In this section, the share of Zn replaced by Mn was sought at which the distance to the site's neighbours of Zn2CdO3 (Cm) reached 1.976 Å to within 0.003 Å. The runs were made with r2SCAN in VASP. Only the settings 0, 8.33, 12.5 and 25 % were open to calculation.

The value obtained in the first run, at 12.5 %, was 2.024 Å. As the result lay above the target and the direction was not yet known, a second run was made at 25 %. This gave 2.031 Å. Since the last step had gone in the wrong direction, 8.33 %, on the other side, was taken next. It gave 2.023 Å. Since the last step had moved toward the target without reaching it, the search went on to 0 %. This gave 1.978 Å. With this value inside the tolerance, the search was complete after four runs.